The target is a density of 16.1 g/cm³, with a tolerance of 0.2 g/cm³. We compute candidates from 11 crystals of two elements one after the other, using revPBE+D4 in the unnamed code. The following table gives the known mean atomic mass of each candidate:

```
candidate           mean atomic mass (u)
BaS (rock salt)                     84.7
ZrS (rock salt)                     61.6
TlBr (CsCl type)                   142.1
SnO2 (fluorite)                     50.2
PtMo (WC type)                     145.5
BaSi2 (CdI2 type)                   64.5
HfO2 (P2_1/c)                       70.2
ZrC (rock salt)                     51.6
K2S (antifluorite)                  36.8
AlN (rock salt)                     20.5
AlNi (CsCl type)                    42.8
```

Earlier results for crystals of two elements show that those with a higher mean atomic mass mostly have a higher density. This guides the choice of the next candidate.

We begin with BaS and find 4.3 g/cm³. Too low. Next comes PtMo, with a higher mean atomic mass of 145.5 u. We obtain 16.1 g/cm³. The value meets the target of 16.1 g/cm³ within the tolerance, so this crystal is the one we want.